This section looks for the pressure that gives GeBiSbTe4 (R-3m) a lattice parameter a of 4.27 Å, allowing a tolerance of 0.01 Å. The calculations were carried out with LDA in CP2K. The calculations were limited to the settings 0, 2, 4 and 8 GPa. Any answer therefore refers to one of these values rather than to a point in between.

I started at 8 GPa, which gives 4.10 Å. It is known that pressure usually shortens the lattice parameters. As the result up to this point was too low, this pointed towards 4 GPa, which gave 4.18 Å. A linear estimate from the last two runs puts the target at roughly -0.5 GPa, so the next run was at 0 GPa, the closest setting available. It gives 4.27 Å. The run at 0 GPa gives 4.27 Å, close enough to 4.27 Å, and the search stopped here after three runs.

All the calculations mentioned so far are collected in the table below, in chronological order.

```
pressure (GPa)  a (Å)
8                4.10
4                4.18
0                4.27
```